## Tuning the lattice parameter a of LiZnF3 (Cmcm) by pressure

For LiZnF3 (Cmcm) I looked for the pressure that gives a lattice parameter a of 2.9123 Å, accepting a deviation of up to 0.0090 Å. The calculations were done with PBE in VASP. Runs are available only at 0, 4, 8 and 16 GPa.

Starting point: 0 GPa, with a result of 2.9688 Å.

The value so far is too high. Since pressure usually shortens the lattice parameters, I moved to 4 GPa, which gave 2.9092 Å.

That meets the target within tolerance. I ended the search after two runs.

An interpolation between the runs puts the exact value of 2.9123 Å at about 3.79 GPa.